The search covers 13 crystals of three elements and looks for a minimum direct gap of 1.205 eV, allowing 0.100 eV. Candidates are calculated singly with PBE+D3(BJ), using GPAW.

Each candidate's formation energy has been calculated before, and the table below summarizes these results.

| candidate | structure | formation energy (eV/atom) |
|---|---|---|
| TiPI | P3m1 | -0.74 |
| Mg2AsI | R3m | -0.66 |
| WMoS4 | Pmmn | -0.99 |
| BaSnF4 | P4/nmm | -3.13 |
| WMoO4 | P-3m1 | -1.90 |
| In2SeS | P2_1/m | -0.55 |
| TaAsCl8 | P2 | -1.20 |
| CdPb2I6 | P3m1 | -0.91 |
| VSbBr8 | P2 | -0.86 |
| Mg2AsBr | R3m | -0.75 |
| MgZnSe2 | P3m1 | -0.93 |
| Ca4AsI5 | I4/mmm | -1.71 |
| NaBF4 | Cmcm | -2.96 |

Among crystals of three elements, earlier results show that those with a higher formation energy mostly have a smaller minimum direct gap. This guides the choice of the next candidate. The first candidate is WMoS4, whose minimum direct gap comes out as 1.437 eV. Since the result lies above the target, a crystal with a higher formation energy is taken next: CdPb2I6, at -0.91 eV/atom, which gives 2.112 eV. Against the rule of thumb, the result for CdPb2I6 lies further from the target than before, so the formation energy does not account for everything. The search proceeds. With the last result too high, In2SeS is chosen next for its higher formation energy of -0.55 eV/atom. Its calculation gives 1.211 eV. This crystal satisfies the target within the tolerance, which ends the search after three runs.